At which biaxial strain in the (0001) plane does the strain normal to the plane of In6PN5 (P3m1) reach 0.6 %, within 0.1 %? We answer this with calculations using PET-OMAD-S in UPET. For this question, the set of allowed settings is fixed: -1.6, -0.8, +0.8 and +1.6 %.

We start at +1.6 %. The result is -1.2 %.
At this point the result is too low. It is known that a crystal that is stretched in a plane usually gets thinner across it. Applying this, the next setting is -0.8 %, and the run gives 0.6 %.
The result meets the target of 0.6 % within the tolerance. The search stops here.